# Rb2SrSnIBr5 (Pmmm): density controlled by pressure

A series of LDA calculations with SIESTA was used to identify the pressure at which the density of Rb2SrSnIBr5 (Pmmm) comes to 3.997 g/cm³, within 0.010 g/cm³. Calculations are available only at the following settings: 0, 0.5, 1 and 2 GPa.

The first setting, 2 GPa, gives a value of 4.127 g/cm³.

It is known that pressure raises the density. As the value so far was too high, the search moved to 0.5 GPa, where the result was 3.921 g/cm³.

Drawing a straight line through the two most recent runs gives an estimate of about 1.05 GPa. The nearest setting available is 1 GPa, which yields 3.994 g/cm³.

With the target of 3.997 g/cm³ reproduced within the tolerance, the search is complete.